We have 12 crystals that contain silicon and want one whose density is 2.660 g/cm³, plus or minus 0.200 g/cm³. One candidate at a time, we calculate it with PBE in VASP 6.6.1.

Here's the mean atomic mass of each candidate, known before we start.

```
candidate  structure  mean atomic mass (u)
Ti2TaSi3      P4/mmm                    60
ZrSi2           Fddd                    49
SiB5            Pmmm                    14
Ti7Si16           P1                    34
CoSi            Pmma                    44
CsSi2           Pnnm                    63
TiMoSi4         Cmmm                    43
TiMoSi6          R3m                    39
SiO2          P3_121                    20
Si3C            Pmmn                    24
Si3Cl2          P3m1                    31
W3SiGe         Pm-3m                   130
```

For crystals that contain silicon, the mean atomic mass and the density have mostly risen together in earlier results: a higher mean atomic mass, a higher density. That tells us where to look next.

1. The first candidate is ZrSi2, which gives 4.897 g/cm³.
2. Since that's too high, we look for a lower mean atomic mass. For Si3C the mean atomic mass is 24 u, and the result is 2.665 g/cm³.

That meets the target of 2.660 g/cm³ within the tolerance, so this crystal is the answer. The search took two runs.